Finding a crystal with a given density among crystals of space group C2/m

Which of 12 crystals of space group C2/m has a density of 11.91 g/cm³, within 0.30 g/cm³? To find out, we calculate the density with r2SCAN in VASP 6.6.1 for one candidate after another.

The following table lists the known mean atomic mass of each candidate.

```
candidate,mean atomic mass (u)
Hf3As2,137.1
Zr7HfC6N2,57.3
NaLiCO3,15.0
Sc4GeO8,29.3
Al3Cu3Ru4,67.6
SiC,20.0
ScCN,23.7
TaW2Mo,161.1
Sn8TeSe7,101.9
Ba2PbBiO6,78.7
Cd2GeSn2O8,51.0
Sn2OF5,43.6
```

The choice is guided by what earlier results show for crystals of space group C2/m: where the mean atomic mass is higher, the density is mostly higher as well. The first candidate is Ba2PbBiO6, whose density comes out at 8.05 g/cm³. The value lies below the target. The next candidate, Hf3As2, has a higher mean atomic mass of 137.1 u and yields 11.76 g/cm³. This crystal meets the target of 11.91 g/cm³, and the search stops after two runs.